We seek, among 14 crystals that contain iron, one with a mean nearest-neighbour distance of 2.5629 Å (tolerance 0.0300 Å). Candidates are calculated one by one with CHGNet 0.3.0 in the chgnet package.

Each candidate's mean atomic mass is already available and is listed here.

| candidate | mean atomic mass (u) |
|---|---|
| FeCo3 (P-6m2) | 58 |
| FeCoP (Pnma) | 49 |
| MnFe3Ni4 (P2/m) | 57 |
| Fe3Pt (Cu3Au type) | 91 |
| Mn3Fe3Ge2 (P-6m2) | 60 |
| Fe3RhN (Pm-3m) | 57 |
| NbFeO4 (P2/c) | 35 |
| Mn2FeSnC (P4/mmm) | 59 |
| AlFe2B2 (Cmmm) | 32 |
| FeCo2Pd (I4/mmm) | 70 |
| FeCo3 (P4/mmm) | 58 |
| GeFe2O4 (spinel) | 35 |
| HfFe2 (P6_3/mmc) | 97 |
| FeSn2 (I4/mcm) | 98 |

Earlier results suggest that, for crystals that contain iron, a higher mean atomic mass usually comes with a larger mean nearest-neighbour distance, so we choose accordingly. The first candidate is Fe3Pt. Its mean nearest-neighbour distance comes out at 2.6393 Å. The result is too high, so a crystal with a lower mean atomic mass comes next: FeCo2Pd, with a mean atomic mass of 70 u. It gives 2.5805 Å. We have found the crystal matching 2.5629 Å, after two runs.